Which of 13 crystals that contain selenium has a formation energy of −0.270 eV/atom, within 0.040 eV/atom? The formation energy is calculated for one candidate at a time with WC in SIESTA. Below, the candidates are listed together with their mean atomic mass, which is known beforehand.

<table>
<tr><th>candidate</th><th>structure</th><th>mean atomic mass (u)</th></tr>
<tr><td>Mg3CdSe2S2</td><td>Cm</td><td>51</td></tr>
<tr><td>ZnCdTeSe</td><td>R3m</td><td>96</td></tr>
<tr><td>Mn2Zn2Te3Se</td><td>P3m1</td><td>88</td></tr>
<tr><td>Mg5Cd3Se8</td><td>P222</td><td>68</td></tr>
<tr><td>CaCuSeO</td><td>Cmcm</td><td>50</td></tr>
<tr><td>Li2TaSe2</td><td>P-4m2</td><td>71</td></tr>
<tr><td>Hg2SeS</td><td>P3m1</td><td>128</td></tr>
<tr><td>Sn5Se2S3</td><td>R-3m</td><td>85</td></tr>
<tr><td>Mg2Zn3Se2S3</td><td>R3m</td><td>50</td></tr>
<tr><td>TaWTe3Se</td><td>Pm</td><td>138</td></tr>
<tr><td>Pb4TeSe2S</td><td>Pmm2</td><td>143</td></tr>
<tr><td>WMoSe6</td><td>P4mm</td><td>94</td></tr>
<tr><td>TaNbGeSe</td><td>P1</td><td>106</td></tr>
</table>

Earlier results for crystals that contain selenium show that those with a higher mean atomic mass mostly have a higher formation energy. This rule guides the choice of the next candidate. First, CaCuSeO is calculated. The result is a formation energy of −1.438 eV/atom. Too low. Following the rule of thumb, we pick Hg2SeS, with a higher mean atomic mass of 128 u. The result is −0.278 eV/atom. The result lies within the tolerance around the target, which makes this crystal the answer to the search.